### A search over pressure for a given volume per atom in ZrHfSi2O8 (I-4m2)

The aim here is a volume per atom of 10.585 Å³ for ZrHfSi2O8 (I-4m2), accurate to 0.040 Å³, and the setting to vary is the pressure. All runs use PBEsol in VASP. The calculations are limited to a fixed set of settings, namely 0, 5, 10, 15 and 20 GPa, and no values in between are available.

The first calculation is done at 10 GPa. It gives 10.382 Å³.

The value so far is too low. Since pressure lowers the volume per atom, the next setting should lie on the side this indicates, and so we take 5 GPa, which gives 10.582 Å³. That lies within the tolerance of the target, so the search ends here.